Search among crystals of space group Imm2 that contain arsenic for a crystal with a given volume per atom

Candidates from 15 crystals of space group Imm2 that contain arsenic are calculated one by one with PET-OMAD-S in UPET until one has a volume per atom of 22.990 Å³ within 0.600 Å³. The known mean atomic mass of the candidates is as follows:

| candidate | mean atomic mass (u) |
|---|---|
| AlGa2SbAs2 | 73 |
| Ga2In3As4P | 81 |
| Al3AsP2 | 36 |
| TaNbBiAs | 139 |
| GaIn4As5 | 90 |
| Ga3In2As3P2 | 73 |
| In3SbAs2 | 103 |
| AlIn2Sb2As | 96 |
| AlB4As5 | 44 |
| GaIn2As2N | 77 |
| AlGa2As2P | 58 |
| Al2InAsN2 | 45 |
| AlB4Sb2As3 | 54 |
| Ga3In2As5 | 81 |
| AlGa4As5 | 68 |

Earlier results for crystals of space group Imm2 that contain arsenic show that those with a higher mean atomic mass mostly have a larger volume per atom, which guides the choice. The search begins with AlGa2SbAs2, with a volume per atom of 24.709 Å³. Too high. The next candidate has a lower mean atomic mass: AlGa4As5, at 68 u, gives 22.765 Å³. It is thus the crystal sought, identified after two runs.